### Finding a crystal with a given density among crystals that contain beryllium

This search runs through 11 crystals that contain beryllium, one calculation at a time, until one has a density of 5.07 g/cm³, within 0.10 g/cm³. All calculations use r2SCAN+D3(BJ) in GPAW. The mean atomic mass of every candidate is already known and is listed in the table below.

| candidate | structure | mean atomic mass (u) |
|---|---|---|
| ZnBe2CdTeSe3 | Pmm2 | 70.0 |
| Be2C | antifluorite | 10.0 |
| ZnBe3O4 | I-42m | 19.6 |
| Be2Si | antifluorite | 15.4 |
| BeBr2 | Ibam | 56.3 |
| CsBe2BO3F2 | R32 | 27.5 |
| BeTe | zinc blende | 68.3 |
| BeTe | NiAs type | 68.3 |
| BeTe | rock salt | 68.3 |
| ZnBeTeSe | Pmm2 | 70.2 |
| Zn2Be2TeSe3 | Pmm2 | 64.2 |

Earlier results for crystals that contain beryllium show that those with a higher mean atomic mass mostly have a higher density as well. This trend guides the choice among the candidates.

For BeBr2, tried first, the density is 3.53 g/cm³. This is too low, so the next candidate should have a higher mean atomic mass: ZnBeTeSe, with 70.2 u. It gives 5.27 g/cm³. To bring the value down toward the target, we take BeTe (zinc blende), with a lower mean atomic mass of 68.3 u. Its result is 5.11 g/cm³. This result is within the tolerance, and so this crystal is the answer to the search.